### Searching crystals that contain strontium for a target mean nearest-neighbour distance

The task is to find, among 14 crystals that contain strontium, a crystal with a mean nearest-neighbour distance of 2.032 Å, within 0.030 Å. Each candidate is calculated in turn with PBEsol in the unnamed code. The candidates and their mean atomic mass, which is known in advance, are as follows.

```
candidate	mean atomic mass (u)
Sr2SnO4 (I4/mmm)	51.1
Sr2InPd2 (C2/c)	100.6
BaSrHfSnO6 (Pmmm)	61.8
Sr4Zr2HfTiO12 (P4/m)	47.6
Sr3MgO (Pm-3m)	60.6
BaSrHf2O6 (Imm2)	67.8
BaSrZrSnO6 (P4_2/m)	53.1
Sr6SiSN2 (P4/mmm)	61.4
RbSrCO3F (P-6m2)	36.0
SrGeSb (R3)	94.0
SrYCoO4 (I4mm)	42.8
SrHfFe2O6 (R32)	47.4
Sr2FeClO3 (P4/nmm)	44.9
Sr3Si2As4 (C2/c)	68.7
```

For crystals that contain strontium, earlier results suggest a simple guide: a higher mean atomic mass usually comes with a larger mean nearest-neighbour distance. The first candidate is SrGeSb, with a mean nearest-neighbour distance of 2.838 Å. We need to come down, so we try a lower mean atomic mass: BaSrZrSnO6 at 53.1 u, which gives 2.193 Å. The last two results, joined by a straight line, call for a mean atomic mass of about 42.9 u. We take SrYCoO4, the nearest remaining match at 42.8 u, and get 2.020 Å. That lies close enough to 2.032 Å, so this is the crystal the search was meant to find.